The aim of this part of the work was to locate the biaxial strain in the (0001) plane for which the volume per atom of Mg7Ti (P-6m2) equals 21.934 Å³ within a tolerance of 0.030 Å³. The calculations were carried out with EAM in LAMMPS. Since runs are possible only at -0.75, 0, +0.75 and +1.5 %, the answer is restricted to these values.

The search started from 0 %, which gives a value of 21.712 Å³. It is known that stretching a crystal usually gives it more volume. As the current result was too low, this pointed to +0.75 % as the next setting, and the run there gave 21.943 Å³. The result is thus within the tolerance, and the search concluded after two runs in total.